I wanted to know at which biaxial strain in the (111) plane the strain normal to the plane of ZnCu (CsCl type) reaches -0.5 %, within 0.1 %. I answered this with calculations using MACE-MPA-0 in MACE. The answer has to come from runs at -2, -1, +1 and +2 %, as I cannot run at any other setting.

My first run was at -2 %, and the result is 1.2 %.

The current value is too high. From physics, a crystal that is stretched in a plane usually gets thinner across it. The next setting is therefore -1 %, and there the value is 0.5 %.

Drawing a straight line through the last two points puts the target at about +0.4 %. At +1 %, the closest available setting, the result is -0.5 %.

That result lies close enough to the target of -0.5 %, and the search stops after three runs.